The search concerns GaBO3 (R-3c) and asks which biaxial strain in the (0001) plane brings its minimum direct gap to 3.682 eV, within 0.040 eV. The answer is obtained from PBEsol calculations in VASP 6.6.1. Calculations are available only at -2.4, -1.2, 0, +1.2 and +2.4 %.

The first run, at 0 %, gives 4.160 eV. This is above the target. As a single run does not show which direction to take, a second run is made at -2.4 %. It gives 4.503 eV.

The last two results, joined by a straight line, point to about +3.3 %. The nearest available setting is used, at +2.4 %, and gives 3.685 eV. The value is thus close enough to the target of 3.682 eV, and the search concludes.

For reference, all runs are collected in the table below in chronological order.

```
strain (%)  minimum direct gap (eV)
0                             4.160
-2.4                          4.503
2.4                           3.685
```